Dependence of the transverse strain of SrGe2PbO6 (Fm-3m) on the strain along [111] under uniaxial stress

The question is at which strain along [111] under uniaxial stress the transverse strain of SrGe2PbO6 (Fm-3m) reaches −0.271 %, within 0.030 %. Calculations with PBEsol in VASP provide the answer. Calculations are available only at -1.5, -0.75, +0.75 and +1.5 %, so the search is confined to these settings.

A first run at +0.75 % produces −0.134 %. Because a crystal that is stretched in one direction usually shrinks across it, a result that is too high points to the side of the range where +1.5 % lies, and the run at that setting gave −0.262 %. This is close enough to the target of −0.271 %, and the search ended after two runs.